The biaxial strain in the (100) plane at which FeCo2NiB2 (Fmm2) reaches a target density of states near the Fermi level

At which biaxial strain in the (100) plane does the density of states near the Fermi level of FeCo2NiB2 (Fmm2) come to 0.91 states/eV per atom, within 0.01 states/eV per atom? We determine this with PBE in FLEUR MaX-R8.1. We use crystal structures that were relaxed beforehand with PBEsol. Calculations are possible at -3, -2, -1 and 0 % and at no intermediate or further settings.

Our first run uses 0 % and returns 1.00 states/eV per atom. A first result above the target at the outermost setting leaves only one direction open. The search therefore turns to -1 % and finds 0.98 states/eV per atom. This moves toward the target without reaching it, so the next run lies further on, at -3 %. It gives 0.91 states/eV per atom. The result meets the target within the tolerance, and the search stops after three runs.

All runs discussed above appear below, listed in the order in which they ran.

| strain (%) | DOS within 0.2 eV of the Fermi level (states/eV per atom) |
|---|---|
| 0 | 1.00 |
| -1 | 0.98 |
| -3 | 0.91 |